## Setting the density of Al6CuAg (P4/mmm) by adjusting the biaxial strain in the (001) plane

At which biaxial strain in the (001) plane does Al6CuAg (P4/mmm) attain a density of 4.58 g/cm³ within 0.01 g/cm³? I address this question with LDA in VASP. For this question I was limited to -0.8, 0, +0.8 and +1.6 %.

I start at 0 % and obtain 4.54 g/cm³.

At this point my result was too low. It is known that stretching a crystal usually lowers its density, so the next setting I chose was −0.8 %, and it yielded 4.58 g/cm³. This is close enough to 4.58 g/cm³ to meet the tolerance, and I stopped there.